Goal: find which of 14 crystals of space group C2 has a formation energy of −0.45 eV/atom, within 0.05 eV/atom. The formation energy is calculated for one candidate at a time with PBEsol in VASP. Known volume per atom of the candidates, taken from earlier calculations:

<table>
<tr><th>candidate</th><th>volume per atom (Å³)</th></tr>
<tr><td>Ta3SiGe5</td><td>15.6</td></tr>
<tr><td>Y2ScAl2GaN6</td><td>11.2</td></tr>
<tr><td>Ta2Nb2PN3</td><td>11.9</td></tr>
<tr><td>CsCuH2O2</td><td>17.6</td></tr>
<tr><td>YSc4Al4GaN10</td><td>10.2</td></tr>
<tr><td>In2Au2Se3O3</td><td>18.5</td></tr>
<tr><td>SiC2O6</td><td>8.6</td></tr>
<tr><td>Zn2Al3InSe8</td><td>24.3</td></tr>
<tr><td>Zr2Ti2Pt3Si5</td><td>15.7</td></tr>
<tr><td>SiGe4Sn</td><td>21.5</td></tr>
<tr><td>Mg3BeGe4P8</td><td>20.8</td></tr>
<tr><td>MgCdAs2O7</td><td>12.9</td></tr>
<tr><td>NaLi4ReO6</td><td>9.3</td></tr>
<tr><td>ZnIn2Te2Se2</td><td>29.8</td></tr>
</table>

The choice follows earlier results for crystals of space group C2: those with a larger volume per atom mostly have a higher formation energy as well. The first candidate is MgCdAs2O7. Its formation energy comes out as −1.59 eV/atom. To raise the result, the next crystal has a larger volume per atom: Zn2Al3InSe8, at 24.3 Å³. Its calculation gives −0.73 eV/atom. Linear estimate from the last two results: a volume per atom of about 28.0 Å³. Next is ZnIn2Te2Se2 (29.8 Å³), the closest left, with −0.43 eV/atom. That matches the target of −0.45 eV/atom within the tolerance. Search done after three runs.